Worked exercise: from a list of 12 crystals that contain aluminium, identify one with a bulk modulus of 161.7 GPa, give or take 5.0 GPa. The calculations use PET-OMAD-S in UPET 0.3.1 and are done one by one. The table below gives the formation energy of each candidate, taken from earlier calculations.

```
candidate      structure  formation energy (eV/atom)
ScAl2GaN4           P2/m                     -1.2052
Al3GaSbAs3           R3m                     -0.3065
AlGa4As5             R3m                     -0.3343
TiAl3C3         P6_3/mmc                     -0.2867
AlIn5P6            P-4m2                     -0.2561
Al2GaInSb2As2       Fmm2                     -0.1975
Y3Sc2AlN6           P3m1                     -1.7517
Al2InAsN2           Imm2                     -0.5777
TiAlPd2          Heusler                     -0.7749
Al2Ga3Sb3P2          R3m                     -0.2321
AlInP2               R3m                     -0.3625
AlIn5As2N4            Cm                     -0.0653
```

Among crystals that contain aluminium, a higher formation energy has mostly gone with a lower bulk modulus in earlier results, and this guides which candidate to try. For the first candidate, Al2InAsN2, we obtain a bulk modulus of 120.2 GPa. Too low, so a lower formation energy is wanted. We take TiAlPd2 (-0.7749 eV/atom), which yields 158.3 GPa. This is the crystal we were looking for, so the search ends here.